Among 9 crystals of space group P-4m2, which one has a c-axis thermal expansion coefficient at 300 K of 4.71 ×10⁻⁶/K, to within 0.10 ×10⁻⁶/K? Candidates are calculated one after the other with PBEsol in Quantum ESPRESSO 7.5. The following table gives the shear modulus of each candidate, taken from previous calculations.

| candidate | shear modulus (GPa) |
|---|---|
| Si3Ge | 59.6 |
| InBN2 | 114.5 |
| AlBAs2 | 62.1 |
| B2PN | 214.3 |
| Ga2AsP | 47.9 |
| GaBP2 | 83.6 |
| AlBP2 | 74.9 |
| GeSiC2 | 167.4 |
| GaBAs2 | 67.2 |

Previous calculations on crystals of space group P-4m2 show a tendency for the c-axis thermal expansion coefficient at 300 K to be smaller when the shear modulus is higher. This tendency informs the choice of the next candidate. The first candidate is GaBAs2, whose c-axis thermal expansion coefficient at 300 K comes out as 6.27 ×10⁻⁶/K. This is too high, so a crystal with a higher shear modulus is chosen next: InBN2, with a shear modulus of 114.5 GPa. It gives 2.05 ×10⁻⁶/K. A linear estimate from the two most recent results puts the target near a shear modulus of 84.7 GPa. The nearest remaining candidate is GaBP2 (83.6 GPa), which yields 4.75 ×10⁻⁶/K. The value agrees with the target of 4.71 ×10⁻⁶/K within the tolerance, so this crystal is the one being looked for.